The search looks among 14 crystals of two elements for one with a density of 3.415 g/cm³ ± 0.200 g/cm³. Candidates are calculated one by one with PBE in VASP. The following table gives the known mean atomic mass of every candidate.

```
candidate     structure  mean atomic mass (u)
Na3B2             P-3m1                 18.12
Rh2O       antifluorite                 73.94
BaH              I4/mmm                 69.17
Na2H             P4/mmm                 15.66
MgSe2          P4_2/nnm                 60.75
V3Al13             Imm2                 31.47
GeSn2          I4_1/amd                103.35
CoSi        zinc blende                 43.51
Si4Se3             C2/m                 49.89
ZrH5              P-3m1                 16.04
SiP2               Pa-3                 30.01
GaP           CsCl type                 50.35
Sr2W               Pnnm                119.69
Ti4C3                P1                 32.50
```

The search draws on a trend seen earlier for crystals of two elements: a higher mean atomic mass mostly comes with a higher density.

Candidate 1, SiP2, yields 3.160 g/cm³.

The result falls short of the target. Moving to a higher mean atomic mass, we take Ti4C3 (32.50 u), which gives 4.722 g/cm³.

The result exceeds the target. Moving to a lower mean atomic mass, we take V3Al13 (31.47 u), which gives 3.394 g/cm³.

This value matches the target of 3.415 g/cm³ within the tolerance, so the search ends with this crystal.